This section locates, by PBE calculations in VASP 6.6.1, the biaxial strain in the (0001) plane for which the mean nearest-neighbour distance of MoSn2 (P6_222) equals 2.928 Å within 0.001 Å. Calculations are available only at -1.6, -0.8, 0, +0.8 and +1.6 %.

A first run at 0 % returns 2.916 Å. This is below the target, and a single run does not show which way to move, so a second run is made at +0.8 %. It gives 2.911 Å.

The linear estimate from the last two runs places the target near -1.92 %. We run at -1.6 %, the closest available setting, and obtain 2.928 Å. This result lies within the tolerance, which ends the search after three runs.

In order of execution, the runs are as follows.

| strain (%) | mean nearest-neighbour distance (Å) |
|---|---|
| 0 | 2.916 |
| 0.8 | 2.911 |
| -1.6 | 2.928 |